Among 10 films with (010) faces, a crystal is sought whose ionisation energy equals 5.104 eV, within 0.100 eV. Each candidate is calculated in turn with PBEsol in GPAW 26.7.0.

Earlier calculations give the band gap of each candidate, as listed below.

| candidate | crystal structure | film | band gap (eV) |
|---|---|---|---|
| Al4GaAs5(010) | Cm | 4.0 Å | 1.778 |
| Y2HfSiO7(010) | Cm | 4.6 Å | 3.281 |
| RbHfAgTe3(010) | P2_1/m | 8.3 Å | 1.143 |
| LiAuTe4(010) | P2/c | 8.8 Å | 0.637 |
| Ga4As3P(010) | Cm | 4.0 Å | 1.635 |
| CaCl2(010) | Pnnm | 16.0 Å | 5.221 |
| Li2LuBiS4(010) | C2/m | 9.6 Å | 1.124 |
| In4SbAsP2(010) | Cm | 4.3 Å | 1.542 |
| Si3GeSn2(010) | Imm2 | 8.3 Å, H-capped | 0.635 |
| BiF3(010) | Pnma | 3.6 Å | 4.210 |

Guided by earlier results for films with (010) faces, in which a larger band gap mostly came with a higher ionisation energy, the search picks its candidates accordingly. Calculation begins with RbHfAgTe3(010), which gives 4.651 eV. Too low a result leads to Al4GaAs5(010), a candidate with a larger band gap (1.778 eV). The calculation gives 5.582 eV. A straight line through the last two results places the target at a band gap of about 1.452 eV. Of the remaining candidates, In4SbAsP2(010) comes closest (1.542 eV), and it gives 5.170 eV. With this value inside the tolerance, the search is complete after three runs.